Among 12 films that contain iron, a crystal with a density of states near the Fermi level of 0.983 states/eV per atom, within 0.030 states/eV per atom, is sought. The candidates are calculated individually with PBE in GPAW 26.7.0.

Previous calculations give the following mean nearest-neighbour distances for the candidates.

| candidate | crystal structure | film | mean nearest-neighbour distance (Å) |
|---|---|---|---|
| TiFe2Mo(110) | P4/mmm | 6.3 Å | 2.501 |
| TaFeN2(11-20) | P-6m2 | 8.8 Å | 1.992 |
| LaMnFeGe2(100) | I-4m2 | 4.1 Å | 2.501 |
| Fe3Pd(111) | Cu3Au type | 8.6 Å | 2.594 |
| Fe2Au3(001) | – | 10 Å, Fe at the surface | 2.744 |
| CrFeBP(100) | Pmn2_1 | 3.4 Å | 2.056 |
| Al2Fe3Ru3(110) | – | 8 Å, Ru at the surface | 2.507 |
| FeBC(10-10) | P6_3mc | 7.1 Å | 1.744 |
| Mn2Fe5(001) | – | 10 Å, Mn at the surface | 2.460 |
| FeCo(010) | Cmmm | 16.2 Å | 2.440 |
| Fe3Si2Pb(10-10) | – | 7 Å, Pb at the surface | 2.395 |
| Fe2Ag(111) | – | 7 Å, Fe at the surface | 2.781 |

Earlier results for films that contain iron show that those with a larger mean nearest-neighbour distance mostly also have a higher density of states near the Fermi level. This relation guides the choice of the next candidate. Calculation begins with Mn2Fe5(001), which gives 1.050 states/eV per atom. The value lies above the target. Moving to a smaller mean nearest-neighbour distance, the next choice is Fe3Si2Pb(10-10) (mean nearest-neighbour distance: 2.395 Å), with the result 0.994 states/eV per atom. Since the value is sufficiently close to the target of 0.983 states/eV per atom, this is the crystal that was being looked for. The search required two runs.